At which strain along [110] under uniaxial stress does the density of BaNiS2 (P4/nmm) reach 4.94 g/cm³, within 0.01 g/cm³? We answer this with a series of PET-MAD-S 1.6 calculations in UPET. Because the runs could be performed only at -2, -1, 0, +1 and +2 %, the search for the wanted value is restricted to these settings.

At 0 %, the initial run gives 5.00 g/cm³. The value so far was too high. Because stretching a crystal usually lowers its density, the next run used +1 %, which gave 4.97 g/cm³.

Following a linear estimate of about +2.0 % from the last two runs, we take the closest available setting, +2 %, which gives 4.94 g/cm³. That is close enough to the target of 4.94 g/cm³, and the search is complete after three runs.